### Picking one crystal from films with (001) faces by its ionisation energy

Using r2SCAN in VASP, candidates from 12 films with (001) faces are calculated in turn to find an ionisation energy of 5.8 eV, within 0.1 eV. The crystal structures had been relaxed with PBE before these calculations.

Known band gap of the candidates, taken from earlier calculations:

```
candidate        crystal structure                    film  band gap (eV)
CoSe2(001)                    Pa-3                   5.8 Å           0.44
BaAgO2(001)                      –  9 Å, Ba at the surface           0.96
Si(001)                       Cmcm         6.4 Å, H-capped           0.97
Li2HIO(001)                   Pnma                  13.2 Å           4.39
PbTe(001)                rock salt                  13.1 Å           1.42
Ge(001)                   P4_32_12         5.4 Å, H-capped           2.06
BaAg2SnSe4(001)               I222                  12.9 Å           0.92
ZnO(001)                 rock salt                  13.0 Å           1.23
Na4IrO4(001)                  I4/m                   7.1 Å           0.77
TaAlO4(001)                   C2/m                  18.6 Å           4.27
KSbS2(001)                    C2/c                   8.9 Å           1.68
MgS(001)                 rock salt                  10.4 Å           3.54
```

Earlier results for films with (001) faces show that those with a larger band gap mostly have a higher ionisation energy. This guides the choice.

1. First candidate: TaAlO4(001), with an ionisation energy of 7.2 eV.
2. That is too high, so the next candidate should have a smaller band gap: Ge(001), with 2.06 eV, which gives 5.4 eV.
3. Since the value is too low, MgS(001) is tried next for its larger band gap of 3.54 eV. It gives 5.9 eV.

This is the crystal sought, and the search ends.